Calculations with tblite 0.8.0, using GFN1-xTB, are performed candidate by candidate in order to find which of 12 crystals of space group Pmm2 has a transverse speed of sound of 1.930 km/s, within 0.100 km/s.

The candidates, together with their mean atomic mass, already known, are set out below.

```
candidate	mean atomic mass (u)
Al4As3N	43
GaIn5BiP5	84
Al4As3P	45
Si3SnC4	31
B4SbAsP2	38
Si3Ge2SnC2	47
Al3BAsP3	32
Al4AsP3	34
GaAl3As4	56
AlGa5As4P2	61
Al5InP6	36
Al5BAs6	50
```

Among crystals of space group Pmm2, a higher mean atomic mass has generally gone together with a lower transverse speed of sound in earlier results. The search makes use of this. First in line is Si3SnC4, with a calculated transverse speed of sound of 5.143 km/s. Being too high, the result points towards a higher mean atomic mass. The choice falls on GaIn5BiP5 (84 u), which gives 1.940 km/s. The target of 1.930 km/s is matched to within the tolerance, and the search among the crystals stops here.